Which pressure gives TiAl (P4/mmm) a lattice parameter a of 2.798 Å, within 0.003 Å? Runs with r2SCAN in the unnamed plane-wave code settle this. The available settings are 0, 2, 4, 6 and 8 GPa. Runs cannot be performed anywhere else.

The first run, at 0 GPa, gives 2.814 Å. So far the result is too high, and pressure usually shortens the lattice parameters. This points to 2 GPa, where we obtain 2.799 Å. This is within the tolerance of the target, so the search ends here.